Here the task is to find, among 8 crystals that contain zinc, a crystal whose mean nearest-neighbour distance is 2.453 Å, with a tolerance of 0.020 Å. Each candidate is calculated separately with PBE+D3, running CP2K.

The table below lists the mean atomic mass of each candidate, which is already known.

\begin{tabular}{lr}
\hline
candidate & mean atomic mass (u) \\
\hline
Zn2Cd2Te3S (Cm) & 96.30 \\
ZnCdTe2 (P-4m2) & 108.25 \\
ZnAl2S4 (I-4) & 35.37 \\
Zn2Cd2TeS3 (P3m1) & 72.42 \\
ZnCd3O4 (C2/m) & 58.33 \\
ZnCuSn2O4 (I4mm) & 53.79 \\
ZnGeO3 (R3c) & 37.20 \\
MgZn2Te3 (Imm2) & 89.64 \\
\hline
\end{tabular}

I rely on a pattern seen earlier for crystals that contain zinc: those with a higher mean atomic mass mostly show a larger mean nearest-neighbour distance.

For ZnGeO3, the first candidate, I find 1.920 Å. Since the value lies below the target, I choose a crystal with a higher mean atomic mass. This is MgZn2Te3 (89.64 u), which gives 2.667 Å. A linear estimate from the last two runs gives a mean atomic mass of about 74.62 u. The closest candidate still available is Zn2Cd2TeS3, at 72.42 u, and it comes out at 2.446 Å. That is within the tolerance, so this is the crystal I was looking for.